The question addressed here is which strain along [010] under uniaxial stress brings the density of Na2Bi2SeS3 (Imm2) to 5.376 g/cm³, to within 0.008 g/cm³, and it is answered by a series of PBE calculations with VASP. Runs are available at -3.6, -2.4, -1.2 and 0 % and at no other setting.

A first calculation at 0 % gives a value of 5.354 g/cm³.

As the current result is too low and stretching a crystal usually lowers its density, the search continues on the side this indicates, with -1.2 %. That run gives 5.395 g/cm³.

The target of 5.376 g/cm³ is bracketed by the results for -1.2 % and 0 %, two neighbouring settings, but both remain outside the tolerance. Of the two, -1.2 % comes closest with 5.395 g/cm³. Linear interpolation suggests that the target would be met at about -0.6 %.